We seek the share of S replaced by Se at which HgS (Pnma) has a band gap of 1.231 eV, to within 0.020 eV. The answer comes from r2SCAN+D3(BJ) calculations run in VASP 6.6.1. Runs can be carried out at 0, 25, 50, 75 and 100 %, and at no other setting.

The search begins at 25 %, which yields 1.486 eV. This value is too high. One run does not show which way to move, so a second run is made at 0 %. It gives 1.735 eV. A linear estimate from the last two results points to about 51 %. The closest setting that can be used is 50 %. It yields 1.413 eV. A straight line through the last two runs reaches the target at about 78 %. The nearest available setting is 75 %, which gives 1.241 eV. This lies within the tolerance of the target, and the search ends.

The table below lists all runs described above. They appear in the order in which they were made.

```
share replaced (%)  band gap (eV)
25                          1.486
0                           1.735
50                          1.413
75                          1.241
```